Among 12 sheets that contain iron, one with a maximum atomic spin moment of 3.36 μB ± 0.06 μB is to be found. PBE+D3(BJ) calculations in GPAW are made for one candidate at a time.

From earlier calculations, the following values of density of states near the Fermi level are available for the candidates:

| candidate | form | DOS within 0.2 eV of the Fermi level (states/eV per atom) |
|---|---|---|
| FeTe | 2 layers | 0.584 |
| MnFeTeSe | 2 layers | 0.527 |
| Fe2AsCl | 2 layers | 0.449 |
| Mn2FeO6 | single layer | 0.542 |
| NbFeTe3 | single layer | 0.386 |
| FeRuTeC | 2 layers | 0.833 |
| Fe2TeSe | 2 layers | 0.659 |
| VFeTe2S2 | single layer | 0.458 |
| FeCoO4 | single layer | 0.573 |
| Ca2FeClO3 | single layer | 0.368 |
| Fe2PBr | 3 layers | 0.635 |
| Fe4Te3Se | 2 layers | 0.599 |

Among sheets that contain iron, a higher density of states near the Fermi level has mostly been found together with a smaller maximum atomic spin moment in earlier results. The choice of the next candidate was guided by this. A first calculation for NbFeTe3 yields 2.13 μB. Too low a value is found, so the search moves to a lower density of states near the Fermi level. For Ca2FeClO3, with 0.368 states/eV per atom, 3.39 μB is obtained. The target of 3.36 μB is met within the tolerance, so this crystal is the one that was looked for.